The task: find one of 9 crystals of the CdI2 type whose mean nearest-neighbour distance is 2.55 Å, within 0.02 Å. We calculate candidates one by one with vdW-DF-cx in SIESTA 5.4.2. Each candidate comes with a known mean atomic mass, listed below.

<table>
<tr><th>candidate</th><th>mean atomic mass (u)</th></tr>
<tr><td>VS2</td><td>38</td></tr>
<tr><td>CoN2</td><td>29</td></tr>
<tr><td>HfTe2</td><td>145</td></tr>
<tr><td>CoI2</td><td>104</td></tr>
<tr><td>TiS2</td><td>37</td></tr>
<tr><td>HfS2</td><td>81</td></tr>
<tr><td>PdTe2</td><td>121</td></tr>
<tr><td>PtS2</td><td>86</td></tr>
<tr><td>ZrSe2</td><td>83</td></tr>
</table>

The choice follows a trend from earlier results for crystals of the CdI2 type: a higher mean atomic mass mostly comes with a larger mean nearest-neighbour distance.

Candidate one is VS2. The calculation gives 2.35 Å.

Too low. HfS2 has a higher mean atomic mass, 81 u. Its result is 2.54 Å.

This is the crystal we are looking for, so the search ends.